Adjusting biaxial strain in the (001) plane to reach a chosen band gap in AlGa2As2P (Imm2)

At which biaxial strain in the (001) plane does the band gap of AlGa2As2P (Imm2) come to 1.011 eV, within 0.005 eV? Calculations with PBE, run in CP2K, are used to settle this. Runs are possible only at the following settings: -1, -0.5, 0, +0.5 and +1 %.

The initial run is made at 0 % and returns 1.003 eV. As the result is too low and the direction of change is not yet known, the workflow tries +1 % next and obtains 0.948 eV. Since the last change moved the value away from the target, the setting is taken to the other side, to −0.5 %. The result there is 1.026 eV. No available setting meets the tolerance. The target of 1.011 eV lies between the results of the neighbouring settings −0.5 % and 0 %, but both miss it by too much. Of the two, 0 % comes closest with 1.003 eV, and linear interpolation places the target at roughly −0.17 %.